Here is a search problem. For LuY3O6 (R3), at which biaxial strain in the (0001) plane does the minimum direct gap come to 3.8 eV within 0.1 eV? The runs use PBE in VASP. Keep in mind that results can be obtained for 0, +1.2, +2.4 and +3.6 % only, so those are the settings we can check.

We start at 0 %. The result is 4.5 eV.

We began at one end of the range and got a value above the target. The search can only continue in one direction now. Trying +2.4 % gives 4.0 eV.

Using a linear estimate through the last two points gives about +3.4 %. The nearest setting is +3.6 %, and there the value is 3.8 eV.

That is within the tolerance of the target, so no further runs are needed.